The task is to find, among 12 crystals that contain lithium, one whose density is 3.4 g/cm³ within 0.3 g/cm³. Calculations use r2SCAN in GPAW, one crystal at a time. Already available for all candidates is the mean atomic mass:

\begin{tabular}{lrr}
\hline
candidate & structure & mean atomic mass (u) \\
\hline
BaLiSb & P-6m2 & 88.7 \\
Li2Pt & P6/mmm & 69.7 \\
LiAl2 & fluorite & 20.3 \\
Li2InAg & Heusler & 59.1 \\
LiAuSn & P6\_3/mmc & 107.5 \\
LiMg & WC type & 15.6 \\
LiIr2Sn & Heusler & 127.5 \\
Li2AlPt & F-43m & 59.0 \\
Li4Se3S & P3m1 & 37.1 \\
Li2InRh & F-43m & 57.9 \\
LiBTe2 & R3m & 68.2 \\
LiGa2Pd & P4/mmm & 63.2 \\
\hline
\end{tabular}

Earlier results show a pattern for crystals that contain lithium. Those with a higher mean atomic mass mostly also have a higher density, which guides the next pick.

The search starts with Li2Pt, which gives 8.5 g/cm³. The result exceeds the target, so the search moves to a lower mean atomic mass: LiAl2 (20.3 u) yields 1.9 g/cm³. The last two results, on a straight line, call for a mean atomic mass near 31.5 u. Li4Se3S comes closest with 37.1 u and gives 3.3 g/cm³. That matches the target of 3.4 g/cm³, so this is the crystal sought. The search ends after three runs.